Target: an electron affinity of 4.068 eV for LiAgF2 (Pmn2_1), within 0.040 eV. To get there, the thickness of a film with (100) faces is changed and each run is calculated in SIESTA 5.4.2 with PBEsol. Geometries come from an earlier relaxation with PBE. The available settings are 4.7, 6.3, 7.8 and 9.4 Å, and no others can be run.

The first setting tried is 6.3 Å, which gives 4.572 eV.

The value is above the target. To learn the direction, 4.7 Å is tried next and gives 4.089 eV.

That is within the tolerance of the target, so the search stops here.